Our question is simple to state: what biaxial strain in the (010) plane brings the density of GeSnSe2 (Pmn2_1) to 5.865 g/cm³, to within 0.010 g/cm³? Calculations with rev-vdW-DF2 in VASP 6.6.1 will tell us. Runs are available at -2.25, -1.5, -0.75 and 0 % and at no other settings.

We start at -0.75 % and get 5.794 g/cm³.

The result is too low, and stretching a crystal usually lowers its density. Following that, we choose -1.5 % for the next run and obtain 5.861 g/cm³.

This result is close enough to the target, so the search stops after two runs.